For Cd2SiGeO6 (R3), the minimum direct gap is to reach 1.826 eV, within 0.007 eV. The strain along [0001] under uniaxial stress needed for this is found with PBEsol calculations in CP2K. The available runs are limited to 0, +0.8, +1.6 and +2.4 %.

At 0 %, the first run gives 1.921 eV.

Too high a result at the end of the range leaves only one direction open. The first run gave such a result. The next run therefore uses +0.8 %. It yields 1.878 eV.

By a linear estimate from the last two runs, the target lies at about +1.77 %. The next run is at +1.6 %, the closest setting. It gives 1.828 eV.

This meets the target of 1.826 eV within the tolerance. The search is complete.